## Value of biaxial strain in its plane giving a required electron affinity for WTe2 (single layer)

Sought: the biaxial strain in its plane at which WTe2 (single layer) has an electron affinity of 3.842 eV, within 0.020 eV. Calculated with PBEsol in VASP. The available settings are limited to 0, +1, +2 and +3 %.

First run at 0 %: 3.550 eV.

Because the first run, at the end of the range, already came out too low, the search moves to the remaining side and continues with +2 %: 3.846 eV.

This meets the target within the tolerance. The search ends after two runs.